### Picking a candidate from crystals that contain lanthanum by maximum zone-centre phonon frequency without LO shift

We are looking among 10 crystals that contain lanthanum for one with a maximum zone-centre phonon frequency without LO shift of 332.37 cm⁻¹, give or take 20.00 cm⁻¹. Candidates are calculated one by one with r2SCAN in the unnamed code. For each candidate, the volume per atom from earlier calculations is listed below.

```
candidate  structure  volume per atom (Å³)
LaBiO4          C2/c                 14.86
KLaHf2O6        Amm2                 13.88
La2MnCoO6        R-3                 11.60
LaLuSe3         Pnma                 27.50
La2CdSiO6        R-3                 12.33
LaAl3Pd         I4mm                 20.45
La3ScN         Pm-3m                 27.82
LaBi2ClO4     P4/mmm                 17.89
LaIn       CsCl type                 31.01
LaNbO4        I4_1/a                 14.16
```

Earlier results for crystals that contain lanthanum show that a larger volume per atom mostly goes with a lower maximum zone-centre phonon frequency without LO shift. We use that to guide the choice. Our first run is on La2CdSiO6, which gives 733.35 cm⁻¹. Too high. Next is LaAl3Pd, whose volume per atom is larger at 20.45 Å³, and it gives 318.49 cm⁻¹. This crystal fits the requirement, which wraps up the search after two runs.